We searched for the biaxial strain in the (001) plane that brings the density of YCd4PO4 (P4/mmm) to 6.17 g/cm³ within 0.01 g/cm³, using PBE in the unnamed plane-wave code. The possible settings are 0, +0.8, +1.6 and +2.4 %, and no others.

A first calculation at 0 % yields 6.21 g/cm³. Because stretching a crystal usually lowers its density, a result that is too high points to +0.8 %. That run gives 6.15 g/cm³. Between the neighbouring settings 0 % and +0.8 % the result passes 6.17 g/cm³, but neither lies within tolerance. The best available is +0.8 %, giving 6.15 g/cm³. A linear estimate places the target at about +0.53 %.